The target is a volume per atom of 13.36 Å³ for Mn3In2Re3C2 (P-4m2), to within 0.05 Å³. Runs with MACE-MPA-0 in MACE at different values of the biaxial strain in the (001) plane are used to locate it. The available settings for this search are -4.5, -3, -1.5 and 0 %, so the answer has to be taken from these alone.

At −3 %, the starting point, the result is 12.99 Å³.

Because stretching a crystal usually gives it more volume, a result that is too low tells us which side of the range to try next. We therefore choose −1.5 % and obtain 13.22 Å³.

From a straight line through the latest two values, the target falls at roughly −0.6 %. Running the nearest setting, 0 %, gives 13.45 Å³.

The search ends without a setting inside the tolerance. The target of 13.36 Å³ falls between the results for −1.5 % and 0 %, which are adjacent among the available settings, yet both miss it. 0 % comes closest, with 13.45 Å³. Interpolating linearly between the two gives an estimate of about −0.6 %.

For reference, every run from the preceding steps is collected here in chronological order.

| strain (%) | volume per atom (Å³) |
|---|---|
| −3 | 12.99 |
| −1.5 | 13.22 |
| 0 | 13.45 |